### Screening crystals that contain selenium for a wanted value of band gap

The task is to pick from 11 crystals that contain selenium one whose band gap is 0.4 eV, to within 0.1 eV. I run PBEsol calculations in GPAW for one candidate after another. All structures were first relaxed with r2SCAN, and I used them as they were. Known in advance is the mean atomic mass of each candidate, as follows.

```json
[
  {"candidate": "ZnCu2PbSe4", "structure": "I-4", "mean atomic mass (u)": 89.4},
  {"candidate": "ZrZnCu2Se4", "structure": "Ama2", "mean atomic mass (u)": 74.9},
  {"candidate": "Ga4Cu2AsPSe4", "structure": "C222", "mean atomic mass (u)": 69.0},
  {"candidate": "AlGaIn6Se8", "structure": "Amm2", "mean atomic mass (u)": 88.6},
  {"candidate": "Mg2Ge2Te3SeS2", "structure": "Cm", "mean atomic mass (u)": 72.0},
  {"candidate": "ScCuSeS", "structure": "Pmm2", "mean atomic mass (u)": 54.9},
  {"candidate": "TlCuSeS", "structure": "P-4", "mean atomic mass (u)": 94.7},
  {"candidate": "Mg5Zn3Se4S4", "structure": "Cm", "mean atomic mass (u)": 47.6},
  {"candidate": "KNaH2Se2", "structure": "Pm", "mean atomic mass (u)": 37.0},
  {"candidate": "HfSnTe2Se2", "structure": "C2", "mean atomic mass (u)": 118.4},
  {"candidate": "ZnSe", "structure": "zinc blende", "mean atomic mass (u)": 72.2}
]
```

Among crystals that contain selenium, a higher mean atomic mass has mostly gone with a smaller band gap in earlier results, and this guides my choice.

I begin with ScCuSeS and get a band gap of 1.1 eV.

To bring the value down I need a higher mean atomic mass, so I calculate ZnSe (72.2 u) and find 1.2 eV.

The value for ZnSe moved the wrong way. The mean atomic mass is clearly not the only thing that counts, and I continue. To bring the value down I need a higher mean atomic mass, so I calculate TlCuSeS (94.7 u) and find 0.0 eV.

I draw a straight line through the last two results. It meets the target at a mean atomic mass near 87.2 u, so I take AlGaIn6Se8, with 88.6 u, and get 0.3 eV.

That matches the target of 0.4 eV within the tolerance, so I stop here.